# Screening crystals of space group Pm that contain lead for a target Debye temperature

This search looks for a Debye temperature of 237 K, within 20 K, among 14 crystals of space group Pm that contain lead. Each candidate is calculated in turn, using PET-OMat-S in UPET. Below is the mean nearest-neighbour distance for each candidate. These values come from earlier calculations.

| candidate | mean nearest-neighbour distance (Å) |
|---|---|
| Si4GePbN8 | 1.78 |
| ZrCu2PbSe4 | 2.52 |
| Pb8Te3SeS4 | 3.02 |
| Hg2Pb2Se3S | 2.74 |
| Ge12SnPb3 | 2.56 |
| Si5PbN8 | 1.77 |
| ZrCu2PbTe4 | 2.69 |
| Cd3PbSe2S2 | 2.63 |
| Ge3PbTe2SeS | 2.71 |
| Cs4SnPb3I12 | 3.35 |
| Pb8TeSe3S4 | 3.05 |
| Cs4Sn3PbI12 | 3.33 |
| Sn6Pb2Te2Se5S | 2.80 |
| ZrCu2PbS4 | 2.40 |

Earlier results for crystals of space group Pm that contain lead show that those with a larger mean nearest-neighbour distance mostly have a lower Debye temperature. This guides the choice.

We start with ZrCu2PbTe4. It gives 187 K. This falls short. The next candidate, Ge12SnPb3, has a smaller mean nearest-neighbour distance of 2.56 Å. Its result is 230 K. This crystal meets the target of 237 K. The search ends here.